The question addressed is which strain along [0001] under uniaxial stress brings the minimum direct gap of GeTe (R3m) to 0.62 eV, within 0.01 eV. Answers are obtained from PBEsol calculations carried out in VASP. Within this study, a crystal can be evaluated at -1.2, 0, +1.2 and +2.4 % only.

The first run, at 0 %, gives 0.53 eV. This is below the target, and a single run does not show in which direction to move. A second run is therefore made at +1.2 %, giving 0.57 eV. A linear estimate from the two latest runs gives approximately +2.7 %. The nearest available setting is +2.4 %, where the result is 0.62 eV. This agrees with the target of 0.62 eV within the tolerance, and the search ends after three runs.